Calculations with optB88-vdW in CP2K 2026.2 are used to identify which of 8 films that contain barium reaches an ionisation energy of 7.2 eV, within 0.1 eV, by taking the candidates one at a time. Before these calculations, the crystal structures had been relaxed with a different method, namely PBEsol. Each candidate's band gap is available from earlier calculations, and the table that follows sets these values side by side.

| candidate | crystal structure | film | band gap (eV) |
|---|---|---|---|
| BaH2(010) | Pnma | 10.3 Å | 2.58 |
| BaCl2(001) | – | 9 Å, Cl at the surface | 5.16 |
| BaZn2P2(101) | I4/mmm | 7.6 Å | 0.70 |
| Ba2BrCl3(001) | – | 9 Å, Br at the surface | 4.95 |
| BaCaF4(11-20) | R-3m | 4.1 Å | 5.85 |
| Ba2Cl3F(001) | – | 9 Å, F at the surface | 4.70 |
| Ba2ICl3(001) | – | 9 Å, I at the surface | 4.25 |
| BaSrS2(110) | – | 8 Å, Ba at the surface | 1.91 |

The choice of candidates is guided by what earlier results show for films that contain barium, namely that those with a larger band gap mostly have a higher ionisation energy.

Taking Ba2ICl3(001) first, we obtain 6.6 eV.

Because the last value is too low, the next candidate should have a larger band gap. Ba2BrCl3(001), at 4.95 eV, is chosen and yields 7.0 eV.

A straight line through the last two results puts the target at a band gap of about 5.30 eV. Of the candidates left, BaCl2(001) comes nearest, at 5.16 eV, and it gives 7.1 eV.

This crystal is therefore the one the search was looking for.